Among 9 crystals with the cubic perovskite structure, one with a density of states near the Fermi level of 0.22 states/eV per atom (tolerance 0.02 states/eV per atom) is wanted. Candidates are calculated singly with PBE in GPAW 26.7.0. The geometries used here were relaxed with PBEsol in a separate step.

Known values of the mean atomic mass for the candidates:

```
candidate	mean atomic mass (u)
KTaS3	63.25
BaNbO3	55.65
BaFeO3	48.23
YCoS3	48.80
TiBiO3	60.97
CaNbO3	36.20
RuBiO3	71.61
CaVO3	27.80
BaMoO3	56.26
```

Earlier results for crystals with the cubic perovskite structure show that those with a higher mean atomic mass mostly have a higher density of states near the Fermi level. This guides the choice of the next candidate.

The search begins with RuBiO3, whose density of states near the Fermi level is 0.71 states/eV per atom. That is too high, so a crystal with a lower mean atomic mass comes next: BaFeO3, with a mean atomic mass of 48.23 u. It gives 0.23 states/eV per atom. This crystal meets the target of 0.22 states/eV per atom within tolerance, so the search stops.